Selecting a crystal from crystals of space group C2/m by its formation energy

Among 15 crystals of space group C2/m, a crystal with a formation energy of −1.6245 eV/atom is sought, with a tolerance of 0.1000 eV/atom. Each candidate is calculated in turn, using PBE in VASP 6.6.1.

The candidates are listed below together with their mean nearest-neighbour distance. Each value is taken from earlier calculations.

```
candidate    mean nearest-neighbour distance (Å)
NiPtW2                                     2.686
Sc7InN8                                    2.234
Sc6AlN7                                    2.193
HfNbRu2O8                                  2.009
LaLuCu2O4                                  1.951
Fe7Co                                      2.454
BaSc2ZrS4                                  2.611
CuAuSn2                                    2.726
HfSi3O8                                    1.823
Y6AlGaN8                                   2.337
Hf5N5O2                                    2.173
Sr2HfSnO6                                  2.171
Mg3Zn2Hg3S8                                2.414
Al2O3                                      1.803
Zr3Hf3N4                                   2.282
```

Earlier results for crystals of space group C2/m point to a relation between mean nearest-neighbour distance and formation energy. A larger mean nearest-neighbour distance mostly comes with a higher formation energy. The search is guided by this relation.

1. The first candidate, HfSi3O8, gives −2.7227 eV/atom.
2. Since the result is too low, Sr2HfSnO6 is chosen next for its larger mean nearest-neighbour distance of 2.171 Å. It yields −2.8250 eV/atom.
3. Contrary to expectation, Sr2HfSnO6 lies further from the target. This shows that the mean nearest-neighbour distance alone does not decide the outcome. A result that is too low calls for a larger mean nearest-neighbour distance. The candidate Fe7Co has 2.454 Å. It yields −0.0121 eV/atom.
4. A straight line through the last two results puts the target at a mean nearest-neighbour distance of about 2.292 Å. Of the crystals left, Zr3Hf3N4 comes nearest (2.282 Å) and gives −1.4562 eV/atom.
5. Line through the last two results: mean nearest-neighbour distance ≈ 2.262 Å. Nearest candidate left is Sc7InN8 at 2.234 Å. It gives −1.6207 eV/atom.

The result meets the target of −1.6245 eV/atom within the tolerance. This crystal is the one sought, and the search ends after five runs.